The task: find the pressure at which GaBAs2 (R3m) has a mean nearest-neighbour distance of 2.1448 Å, within 0.0060 Å. We use PBE in Quantum ESPRESSO for each run. Keep the available settings in mind. They are 0, 3, 6 and 12 GPa, and nothing in between.

We start at 0 GPa. The result is 2.1965 Å.

With the value too high, we look to what we know: pressure usually brings the atoms closer together. This points to 3 GPa, which gives 2.1758 Å.

Draw a straight line through the last two results. It hits the target near 7.5 GPa. We run at 6 GPa, the closest setting we have, and get 2.1571 Å.

The last step helped but did not reach the target. We go further, to 12 GPa. It gives 2.1265 Å.

The settings 6 GPa and 12 GPa are neighbours, and the target of 2.1448 Å lies between their results. Neither result is within the tolerance, though. The closest is 6 GPa, with 2.1571 Å. A straight line between the two results reaches the target at about 8.4 GPa.